To identify a crystal with a minimum direct gap of 1.39 eV (tolerance 0.07 eV) among 8 crystals of space group C2/c, candidates were calculated sequentially with PBE+D3(BJ) in CP2K 2026.2. Geometry relaxation had been carried out with PBE and was not repeated here. Known values of the mean atomic mass for all candidates are given in the following table.

| candidate | mean atomic mass (u) |
|---|---|
| Rb3GaP2 | 64.68 |
| K3GaP2 | 41.49 |
| KSbS2 | 56.24 |
| CaMgSi2O6 | 21.65 |
| ZnGeO3 | 37.20 |
| CsGaS2 | 66.69 |
| Cs3GaP2 | 88.40 |
| MgGeO3 | 28.99 |

For crystals of space group C2/c, earlier results indicate that a higher mean atomic mass mostly goes with a smaller minimum direct gap. The next candidate is chosen on this basis.

1. Starting with Rb3GaP2, the result is 1.18 eV.
2. Below target. Next is K3GaP2, with a lower mean atomic mass (41.49 u). Result: 1.42 eV.

The result matches the target, which identifies this crystal as the one sought and ends the search.